The aim was to find, among 15 crystals of space group Immm, one whose density is 8.22 g/cm³ to within 0.20 g/cm³. I used r2SCAN in GPAW and calculated one candidate at a time.

Below, each candidate is listed with its known mean atomic mass.

```
candidate  mean atomic mass (u)
Ag2Mo                     103.9
Ti2NbN3                    38.4
NbMo3SiC3                  55.6
NbW3Si8                    72.4
SiPb3O8                    64.8
TiVGe2                     61.0
ZrW2C3                     82.5
TaNb2P3                    76.6
Al2Cu                      39.2
VNi2                       56.1
Y2AlSi2                    52.2
Ge5Se3S2                   66.4
HfNb3O8                    48.8
Zr3SiO8                    35.8
TaNb2C3                    67.1
```

I relied on a trend seen in earlier results for crystals of space group Immm: where the mean atomic mass is higher, the density is mostly higher as well.

The first candidate is Ti2NbN3, and its density comes out as 6.43 g/cm³. Since the result is too low, the next candidate has a higher mean atomic mass. I chose Y2AlSi2 (52.2 u), which gives 4.26 g/cm³. Against the rule of thumb, Y2AlSi2 took the result further from the target. The mean atomic mass alone does not decide the outcome, and the search goes on. Since the result is too low, the next candidate has a higher mean atomic mass. I chose ZrW2C3 (82.5 u), which gives 12.36 g/cm³. A straight line through the last two results puts the target at a mean atomic mass of about 67.0 u. Of the remaining candidates, TaNb2C3 comes closest (67.1 u), and it gives 9.97 g/cm³. A straight line through the last two results puts the target at a mean atomic mass of about 55.8 u. Of the remaining candidates, NbMo3SiC3 comes nearest, at 55.6 u. It gives 7.74 g/cm³. The linear estimate from the last two results is a mean atomic mass of about 58.1 u. Among the remaining crystals, VNi2 with 56.1 u is nearest, and its result is 8.33 g/cm³. This is the crystal sought, with a value that matches 8.22 g/cm³ within the tolerance.